### Finding the pressure that sets the volume per atom of ZnAu (CsCl type)

At which pressure does the volume per atom of ZnAu (CsCl type) reach 14.06 Å³, within 0.08 Å³? We answer this with PET-MAD-S 1.6 calculations in UPET. Calculations exist for 0, 5, 10 and 15 GPa and for no other settings.

At 0 GPa, the first run gives 15.60 Å³. Because pressure lowers the volume per atom, a result that is too high calls for a move toward 10 GPa. That run gives 14.47 Å³. A straight line through the last two runs reaches the target near 13.6 GPa. The closest available setting is 15 GPa, which gives 14.06 Å³. The result meets the tolerance. We stop here.